Using MACE-MPA-0 in MACE, I calculate the Young's modulus of one candidate at a time until one of 12 crystals of space group F-43m that contain oxygen reaches 249.1 GPa, within 7.0 GPa.

For each candidate, the formation energy is known from earlier calculations and is given here.

```
candidate   formation energy (eV/atom)
KBaNbPbO6                       −2.226
ZnAl4CdO8                       −2.665
CaZnRh4O8                       −1.279
ZnCdRh4O8                       −1.001
BaSrHfTiO6                      −3.383
InCuIr4O8                       −0.699
BaNaCePO6                       −2.628
BaSrZrGeO6                      −2.876
KSrTaNbO6                       −2.875
RbLiTi4O8                       −2.744
Zn8SeS6O                        −0.841
ZrSiO4                          −3.062
```

Among crystals of space group F-43m that contain oxygen, a higher formation energy mostly goes with a lower Young's modulus, as earlier results show. This tells me which candidate to try. I start with ZrSiO4, whose Young's modulus comes out as 44.3 GPa. The value falls short of the target, so I move to BaSrHfTiO6, whose formation energy of −3.383 eV/atom is lower. The calculation gives 244.6 GPa. This crystal meets the requirement, so no further candidates need to be checked.